The aim is to find the biaxial strain in the (100) plane that gives LiBiO2 (P4mm) a density of 7.378 g/cm³, within 0.010 g/cm³. This is worked out with a series of calculations using PBE+D3(BJ) in VASP 6.6.1. The possible settings are 0, +1.5, +3 and +4.5 %. Runs at other values are not an option.

A first calculation at 0 % yields 7.469 g/cm³. The value so far is too high. Since stretching a crystal usually lowers its density, the next setting to try is +1.5 %, which gives 7.383 g/cm³. This meets the target of 7.378 g/cm³ within the tolerance, so no further runs are needed. In all, the search took two runs.